Among 10 crystals of three elements, I looked for one with a mean nearest-neighbour distance of 2.2334 Å to within 0.0400 Å. The calculations were done with PBEsol in VASP, one candidate at a time. The table below gives the known mean atomic mass of each candidate.

\begin{tabular}{lrr}
\hline
candidate & structure & mean atomic mass (u) \\
\hline
NaClO4 & F-43m & 20.41 \\
SrGeP2 & P3m1 & 55.55 \\
Ti3Al2Cu & P2/m & 43.52 \\
TaNbC2 & C2/c & 74.47 \\
CoW6Mo & P-6m2 & 157.24 \\
Ge2N2O & Cc & 37.85 \\
Ga4SnO8 & C2/m & 40.43 \\
Ti2TaMo3 & Cmmm & 94.09 \\
CaZn3O4 & P3m1 & 37.53 \\
NbAg3O4 & C2/c & 60.06 \\
\hline
\end{tabular}

What helps here is that, for crystals of three elements, earlier results show a higher mean atomic mass mostly going with a larger mean nearest-neighbour distance. I picked candidates on that basis. The first calculation, for Ge2N2O, gave 1.8010 Å. The result lies below the target. The next candidate was TaNbC2, with a higher mean atomic mass of 74.47 u, and it gave 2.2176 Å. Since that is close enough to 2.2334 Å, this crystal is the one the search was meant to find, and the search ends after two runs.